# How the biaxial strain in the (0001) plane sets the density of ZnS (wurtzite)

Our aim is a density of 4.07 g/cm³ for ZnS (wurtzite), within 0.01 g/cm³, by choosing the biaxial strain in the (0001) plane. We find the right setting through Stillinger-Weber calculations done with LAMMPS. Calculations can be run only at the settings -0.75, 0, +0.75 and +1.5 %.

We begin at 0 %, which gives 4.10 g/cm³. The result is too high. Physics helps with the next choice here: stretching a crystal usually lowers its density. Following this, we move to +1.5 %, which gives 4.04 g/cm³. A straight line through the last two runs reaches the target at about +0.75 %. The nearest setting available is +0.75 %, which gives 4.07 g/cm³. The result is within the tolerance of the target value, so no further runs are needed. In total the search took three runs.